Which of 12 crystals that contain aluminium has a minimum direct gap of 5.182 eV, within 0.050 eV? We calculate the minimum direct gap one candidate at a time with HSE06@PBE in GPAW. We relax the crystal structures with PBE+D3(BJ) before these calculations. For each candidate we already know the mean atomic mass, as listed below.

```
candidate           structure  mean atomic mass (u)
Al3Ga5Se8                P3m1                 66.33
AlAsSe2S2                 P-4                 53.99
AlBiO3       cubic perovskite                 56.79
Al2SeS                 P2_1/m                 41.25
Al2B4P3N3                Amm2                 19.35
AlGaIn2Se3S              P3m1                 74.41
Al2S3                   P-3m1                 30.03
AlB5N6                    R32                 13.76
Al2B2PN3                 Pmm2                 18.57
AlB5As3N3                  C2                 28.98
Al3Ga5Se6S2              P3m1                 60.47
AlB2PN2                    Cm                 17.93
```

We choose candidates using a trend from earlier results for crystals that contain aluminium: where the mean atomic mass is higher, the minimum direct gap is mostly smaller. We start with AlBiO3, which gives 3.041 eV. We need a higher result, so we take AlB5N6, with a lower mean atomic mass of 13.76 u. The calculation gives 5.217 eV. This is the crystal we look for, and no further candidates are needed.